### Tuning the lattice parameter a of Ba2CdGeO5 (Pmm2) by pressure

The aim is to find the pressure at which Ba2CdGeO5 (Pmm2) has a lattice parameter a of 4.078 Å, to within 0.004 Å. Calculations were carried out with revPBE in SIESTA. The setting may take the values 0, 3, 6 and 12 GPa and no others.

The search begins at 0 GPa, where the result is 4.155 Å. The result up to this point is too high. Given that pressure usually shortens the lattice parameters, the setting 3 GPa is taken next, and it gives 4.132 Å. A straight line through the last two runs reaches the target at about 10.0 GPa. The nearest available setting, 12 GPa, gives 4.079 Å. This agrees with the target of 4.078 Å within the tolerance, and the search ends after three runs.